Our target is a lattice parameter c of 8.1575 Å for SiSeS (P1), with a tolerance of 0.0100 Å. The quantity to vary is the share of Si replaced by Sn. Calculations are done with PBEsol in GPAW. The calculations are limited to the settings 0, 25, 50 and 75 %.

We begin at 50 %. The result is 8.1961 Å. We are above the target. To find the direction, we make a second run at 25 %. It yields 8.1528 Å. This is within the tolerance. The search ends here. A finer estimate by interpolation puts exactly 8.1575 Å at about 27.7 %.